**Finding the biaxial strain in its plane that gives BiSb3Te2Se4 (single layer) a chosen ionisation energy**

At which biaxial strain in its plane does the ionisation energy of BiSb3Te2Se4 (single layer) reach 5.73 eV, within 0.01 eV? Calculations with r2SCAN+rVV10 in VASP answer this. The structures come from an earlier relaxation with PBE. Only -1.6, -0.8, 0, +0.8 and +1.6 % are possible as settings for the runs.

Starting at +0.8 %, the calculation gives 5.87 eV. The value lies above the target. Since the direction is not yet known, a second run follows at +1.6 %. It gives 5.90 eV. The value moved in the wrong direction. A run on the opposite side, at -0.8 %, gives 5.78 eV. A linear estimate from the last two runs points to about -1.80 %. The closest setting on offer is -1.6 %. It gives 5.73 eV. This is within the tolerance, and the search ends after four runs.

Below is a summary of all the runs, kept in the order in which they were done.

```
strain (%)  ionisation energy (eV)
0.8                           5.87
1.6                           5.90
-0.8                          5.78
-1.6                          5.73
```